Among 9 crystals of space group Fm-3m, we look for one with a Debye temperature of 544.0 K, to within 10.0 K. Each candidate is calculated in turn, with MACE-MPA-0+D3(BJ) in MACE.

Each candidate's mean atomic mass is known in advance, and the table lists it.

```json
[
  {"candidate": "Ba2ZrPdO6", "mean atomic mass (u)": 56.83},
  {"candidate": "Ba2TaAlO6", "mean atomic mass (u)": 57.86},
  {"candidate": "Ba2BiSbO6", "mean atomic mass (u)": 70.14},
  {"candidate": "BaSrZr2O6", "mean atomic mass (u)": 50.34},
  {"candidate": "SrCaSn2O6", "mean atomic mass (u)": 46.11},
  {"candidate": "TiSnPb2O6", "mean atomic mass (u)": 67.70},
  {"candidate": "BaSrTi2O6", "mean atomic mass (u)": 41.67},
  {"candidate": "BaSrHf2O6", "mean atomic mass (u)": 67.79},
  {"candidate": "Cs2PtI6", "mean atomic mass (u)": 135.81}
]
```

Earlier results for crystals of space group Fm-3m show that those with a higher mean atomic mass mostly have a lower Debye temperature. We use this to guide the choice.

1. The first candidate is Cs2PtI6, and its Debye temperature comes out as 99.2 K.
2. That is too low, so next we take a crystal with a lower mean atomic mass: Ba2TaAlO6, whose mean atomic mass is 57.86 u. It gives 518.8 K.
3. A linear estimate from the last two results points to a mean atomic mass of roughly 53.18 u. The closest remaining candidate is BaSrZr2O6, at 50.34 u, which gives 538.7 K.

This is the crystal we were looking for, found after three runs.